## Target volume per atom of Pb3SeS2 (P-3m1): search over the strain along [0001] under uniaxial stress

This search seeks the strain along [0001] under uniaxial stress for which the volume per atom of Pb3SeS2 (P-3m1) equals 28.00 Å³ within 0.01 Å³. All runs are PBE calculations in GPAW. Only the settings -0.75, 0, +0.75 and +1.5 % are available for calculation.

A first calculation at 0 % gives 27.93 Å³.

The search has so far given a value that is too low. We used the fact that stretching a crystal usually gives it more volume to choose the next setting. That setting is +1.5 %. The result is 28.07 Å³.

The last two runs, joined by a straight line, point to about +0.75 %. The closest available setting, +0.75 %, gives 28.00 Å³.

This is within the tolerance. The search is complete.